For Sr3P2O8 (R-3m), the biaxial strain in the (0001) plane is sought at which the minimum direct gap equals 5.936 eV to within 0.009 eV. The runs use LDA in VASP. Calculations can be done at -0.8, 0, +0.8 and +1.6 % and at no other setting.

The first run, at 0 %, gives 5.883 eV. This is too low, and one run does not show which way to go, so a second run is made at −0.8 %. It gives 5.941 eV. With this value the target of 5.936 eV is met, and no further run is needed.